The search here runs through 12 films that contain gallium, looking for an electron affinity of 4.298 eV within 0.050 eV. Each candidate is calculated in turn with PBE, using VASP 6.6.1.

Earlier calculations already give the band gap of each candidate, as the table shows.

```json
[
  {"candidate": "Al2GaAs3(100)", "crystal structure": "I-4m2", "film": "8.0 Å", "band gap (eV)": 1.13},
  {"candidate": "Ga3InN4(10-10)", "crystal structure": "–", "film": "11 Å, In at the surface", "band gap (eV)": 0.39},
  {"candidate": "GaIn2As3(100)", "crystal structure": "Imm2", "film": "6.4 Å", "band gap (eV)": 0.50},
  {"candidate": "GaInO3(001)", "crystal structure": "C2/m", "film": "17.9 Å", "band gap (eV)": 0.48},
  {"candidate": "GaInAs2(11-20)", "crystal structure": "P3m1", "film": "6.3 Å", "band gap (eV)": 0.88},
  {"candidate": "GaInN2(010)", "crystal structure": "Cm", "film": "6.8 Å", "band gap (eV)": 0.84},
  {"candidate": "LiGaAsI(11-20)", "crystal structure": "R3m", "film": "6.2 Å", "band gap (eV)": 0.91},
  {"candidate": "NaGaSe2(101)", "crystal structure": "I4/mcm", "film": "4.9 Å", "band gap (eV)": 1.95},
  {"candidate": "AlGa3Bi2As2(010)", "crystal structure": "Cm", "film": "8.6 Å", "band gap (eV)": 0.72},
  {"candidate": "GaBi(110)", "crystal structure": "zinc blende", "film": "4.6 Å", "band gap (eV)": 0.60},
  {"candidate": "GaIn2N3(100)", "crystal structure": "I-4m2", "film": "3.4 Å", "band gap (eV)": 0.89},
  {"candidate": "Al3Ga2AsP4(11-20)", "crystal structure": "R3m", "film": "5.9 Å", "band gap (eV)": 0.46}
]
```

Earlier results for films that contain gallium show that those with a larger band gap mostly have a smaller electron affinity, which helps guide the choice.

The first candidate is NaGaSe2(101), and its electron affinity comes out as 2.553 eV. To bring the value up, a crystal with a smaller band gap is chosen: Al2GaAs3(100), at 1.13 eV. It gives 4.095 eV. A linear estimate aims at a band gap of about 1.02 eV, and LiGaAsI(11-20), at 0.91 eV, is the nearest candidate remaining. It gives 4.101 eV. Below the target, then. Next in line is GaInN2(010), chosen for its smaller band gap of 0.84 eV, and it gives 4.649 eV. Above the target, then. Next in line is GaIn2N3(100), chosen for its larger band gap of 0.89 eV, and it gives 4.325 eV. This is the crystal the search was looking for, found after five runs.